## Locating the biaxial strain in the (001) plane at which NbAlRu6 (P4/mmm) reaches a target density

The aim is to find the biaxial strain in the (001) plane that brings the density of NbAlRu6 (P4/mmm) to 10.511 g/cm³, within 0.008 g/cm³. We answer this with r2SCAN in VASP. The available settings are limited to 0, +1.2, +2.4 and +3.6 %.

A first run at 0 % gives a value of 10.655 g/cm³.
The current value is too high. Since stretching a crystal usually lowers its density, the next run uses +2.4 % and gives 10.515 g/cm³.
This value is within the tolerance, which ends the search.